**Finding the strain along [1-100] under uniaxial stress that gives SiSnC2 (P3m1) the wanted volume per atom**

The task is to find the strain along [1-100] under uniaxial stress at which the volume per atom of SiSnC2 (P3m1) reaches 13.31 Å³, within 0.02 Å³. We answer this with PBEsol calculations in VASP. Calculations are limited to this set: -3, -1.5, 0, +1.5 and +3 %.

At 0 %, our first calculation gives 13.06 Å³. A value that is too low has to be corrected, and because stretching a crystal usually gives it more volume, the correction means going to +1.5 %. That run gives 13.18 Å³. A linear estimate from the last two runs points to about +3.1 %. We take +3 %, the closest available setting, and get 13.31 Å³. The result lies within the tolerance, which completes the search.